For In2SeS (R3m), the biaxial strain in the (0001) plane that brings the mean nearest-neighbour distance to 2.5985 Å within 0.0010 Å was sought through calculations with PBE+D3(BJ) in GPAW. Calculations can be performed only at the following settings: 0, +0.75, +1.5 and +2.25 %.

At 0 %, the first calculation yielded 2.5924 Å. The result up to this point was too low. This, together with the fact that stretching a crystal usually moves its atoms apart, led to +1.5 % being calculated next, and 2.6060 Å was obtained. By a linear estimate, the target is reached at about +0.67 %. The run at the nearest setting, +0.75 %, yielded 2.5991 Å. The target of 2.5985 Å was thus met within the tolerance, and no further runs were made.